We now ask which of 10 crystals of three elements has a formation energy of −0.2490 eV/atom, within 0.0600 eV/atom, calculating the formation energy for one candidate at a time with PBEsol in GPAW.

The table below lists the mean atomic mass of every candidate, which is known in advance.

| candidate | mean atomic mass (u) |
|---|---|
| ZrNbCl6 (Fm-3m) | 50 |
| Cd2Sn3O8 (C2/m) | 55 |
| TlAgSe2 (R-3m) | 118 |
| PbSeO3 (P2_1/m) | 67 |
| RhSb2Se8 (P-1) | 89 |
| Al3FePt4 (P3m1) | 115 |
| MgZn2O3 (Imm2) | 34 |
| Cd5SeS4 (Cm) | 77 |
| AlCd2Pd (Pm) | 90 |
| Mn2CdCo (F-43m) | 70 |

Since earlier results for crystals of three elements mostly pair a higher mean atomic mass with a higher formation energy, we can use the mean atomic mass to steer the search among these candidates.

The first candidate is PbSeO3, and the calculation gives a formation energy of −1.0553 eV/atom. Since the value is too low, the search turns to a higher mean atomic mass, choosing AlCd2Pd (90 u). It gives −0.2794 eV/atom. The result lies close enough to the target of −0.2490 eV/atom, and this crystal is therefore the one sought.